## Pressure as a control parameter for the lattice parameter c of B2PN (Amm2)

The pressure at which the lattice parameter c of B2PN (Amm2) equals 15.013 Å within 0.003 Å is sought. Calculations are carried out with r2SCAN+D3(BJ) in the unnamed code. Runs are restricted to the settings 0, 1, 2 and 3 GPa.

The search is started at 0 GPa, where 15.058 Å is found. Because pressure usually shortens the lattice parameters and the current value is too high, 2 GPa is chosen for the next run. It yields 15.020 Å.

The direction of the last step was correct, but its size was too small. A further step to 3 GPa gives 15.003 Å. Neither 2 GPa nor 3 GPa gives a result within the tolerance, although the target of 15.013 Å lies between their results and no setting exists between them. The nearest result is 15.020 Å, obtained for 2 GPa. By straight-line interpolation, the target would be reached at about 2.4 GPa.